Target: a transverse strain of 0.233 % for IrCS4 (P2_1/c), within 0.020 %. Setting: strain along [100] under uniaxial stress. Method: PET-MAD-S 1.6 in UPET. Calculations are available only at -1.5, -0.75, +0.75 and +1.5 %.

The search begins at +1.5 %, with a result of −0.178 %.

The current result is too low. It is known that a crystal that is stretched in one direction usually shrinks across it. The search therefore moves to +0.75 %, which gives −0.095 %.

A straight line through the last two runs reaches the target at about −2.21 %. The nearest available setting is −1.5 %. It gives 0.247 %.

The result lies within the tolerance. The search ends after three runs.